**Locating a desired density among crystals that contain iodine**

Calculations with PBE in VASP, performed for one candidate at a time, were used to find which of 9 crystals that contain iodine has a density of 5.6 g/cm³, within 0.1 g/cm³. The table below lists the known mean atomic mass of each candidate.

| candidate | mean atomic mass (u) |
|---|---|
| B2I3 (R-3c) | 80 |
| Hg3SI (P4mm) | 152 |
| TaTeI2 (Pmmm) | 141 |
| MgI (zinc blende) | 76 |
| Hf2NbI (P4/mmm) | 144 |
| CuI2 (CdI2 type) | 106 |
| SrAgI3 (cubic perovskite) | 115 |
| CuI (CsCl type) | 95 |
| Nd3Si2I (P4/mmm) | 103 |

For crystals that contain iodine, earlier results indicate that the density is mostly higher where the mean atomic mass is higher. This served as a guide in the search.

Starting with Hg3SI, we obtain a density of 6.4 g/cm³.

With the value above the target, we turned to TaTeI2, whose mean atomic mass is lower at 141 u, giving 6.0 g/cm³.

Next, SrAgI3 was chosen for its lower mean atomic mass of 115 u, since the previous value was too high. It yields 4.9 g/cm³.

With the results in hand and the search rule applied, the wanted crystal is expected to have a mean atomic mass between 115 u and 141 u. Among the candidates not yet tried, none lies in that range, and the search therefore ends here. The closest value was found for TaTeI2, namely 6.0 g/cm³.